The goal is to find the pressure at which the density for NbN (WC type) comes to 8.49 g/cm³, within 0.01 g/cm³. I ran AM05 calculations in VASP at several settings. Keep in mind that runs are only possible at 0, 1.5, 3 and 4.5 GPa, so the answer has to be one of those settings.

I started at 0 GPa and got 8.38 g/cm³. The value so far is too low. Since pressure raises the density, the next setting to try is 3 GPa, which gave 8.45 g/cm³. Drawing a straight line through the last two results puts the target at roughly 4.7 GPa. The closest available setting, 4.5 GPa, gives 8.49 g/cm³. That meets the target: 4.5 GPa gives 8.49 g/cm³, against 8.49 g/cm³, after three runs.

The table below gathers every run from the steps above, in chronological order.

```
pressure (GPa)  density (g/cm³)
0                          8.38
3                          8.45
4.5                        8.49
```